Which of 12 crystals of three elements has a minimum direct gap of 5.314 eV, within 0.200 eV? We calculate the minimum direct gap for one candidate at a time. Each run uses HSE06 in VASP. The atomic positions and cells had already been relaxed with PBEsol.

The table below lists the candidates with their known mean atomic mass.

| candidate | structure | mean atomic mass (u) |
|---|---|---|
| TiC2O6 | C2 | 19 |
| Li2BrCl | P3m1 | 32 |
| TaNbO5 | Cm | 51 |
| Pb3Se2S | Immm | 135 |
| ZnCdTe2 | I-42d | 108 |
| AlGa4As5 | I-4 | 68 |
| NbTlF8 | Amm2 | 45 |
| GaInO3 | C2/m | 47 |
| In2IBr | Amm2 | 109 |
| La5ScO9 | R3 | 59 |
| ZnGa2S4 | spinel | 48 |
| AlGaO3 | R3m | 29 |

The choice is guided by earlier results for crystals of three elements. In those, the mean atomic mass and the minimum direct gap mostly move in opposite directions. A higher mean atomic mass therefore points to a smaller minimum direct gap.

First comes ZnCdTe2. The calculated minimum direct gap is 1.877 eV. The result is below the target. The next candidate should have a lower mean atomic mass. We take NbTlF8, whose mean atomic mass is 45 u. It gives 4.306 eV. Draw a straight line through the last two points. It meets the target at a mean atomic mass of about 19 u. We take TiC2O6, with 19 u, which gives 5.120 eV. This crystal meets the tolerance. The search ends after three runs.